### Screening of crystals that contain aluminium for a given band gap

Among 12 crystals that contain aluminium, one with a band gap of 2.5 eV (tolerance 0.2 eV) is sought. Candidates are calculated one by one using SCAN in GPAW. Prior to these calculations, all structures had been relaxed with LDA.

The mean atomic mass is already known for all candidates and is listed as follows.

```
candidate       structure  mean atomic mass (u)
ScAlCu2O4           P-3m1                    33
Al2Ru        antifluorite                    52
AlGa4In3Sb8           R3m                   102
ScAlGa2S6              R3                    40
ScAlGa2Se6             R3                    69
Al5GaN6                R3                    24
ScAlGa2O6              R3                    31
LuAl2BiO6          P4/mmm                    53
AlGa2P3                Cc                    43
YScAlN3              P3m1                    34
GaAlP2               P3m1                    40
Al2InAsN2           I-4m2                    45
```

For crystals that contain aluminium, earlier results link a higher mean atomic mass to a mostly smaller band gap. The next candidate is chosen on that basis. Starting with AlGa2P3, the calculated band gap is 1.9 eV. Since the result is below target, ScAlCu2O4 is chosen for its lower mean atomic mass of 33 u. It gives 2.4 eV. This is the crystal that was looked for, and the search ends.